At which pressure does the mean nearest-neighbour distance of HfO2 (fluorite) come to 2.1741 Å, within 0.0020 Å? Calculations with PBE, performed in VASP, are used to answer this. Calculations are available only at the following settings: 0, 4, 8 and 12 GPa.

At 0 GPa, the initial run gives 2.1964 Å. The value so far is too high. Since pressure usually brings the atoms closer together, the next run uses 4 GPa, which gives 2.1852 Å. From a straight line through the previous two points, the target should be reached at roughly 8.0 GPa. The next run, at 8 GPa, gives 2.1747 Å. This meets the tolerance, and the search is complete after three runs.